I go through 9 crystals with the cubic perovskite structure one by one, calculating the Young's modulus with SCAN in VASP, until one is within 9.00 GPa of 283.32 GPa.

Earlier calculations give the following mean nearest-neighbour distance for the candidates:

```
candidate,mean nearest-neighbour distance (Å)
MgTiO3,2.063
CsPbCl3,3.050
PbTiO3,2.129
ZrSnO3,2.242
PbZrO3,2.249
CsCaCl3,2.916
CsHgCl3,2.875
CsCuCl3,2.662
SrZrO3,2.244
```

Among crystals with the cubic perovskite structure, a larger mean nearest-neighbour distance has mostly gone with a lower Young's modulus in earlier results, so I let the mean nearest-neighbour distance guide my choice. I start with CsCaCl3: 42.02 GPa. Too low, so next a crystal with a smaller mean nearest-neighbour distance: PbTiO3, at 2.129 Å. It gives 285.24 GPa. This crystal meets the target of 283.32 GPa, and the search is over.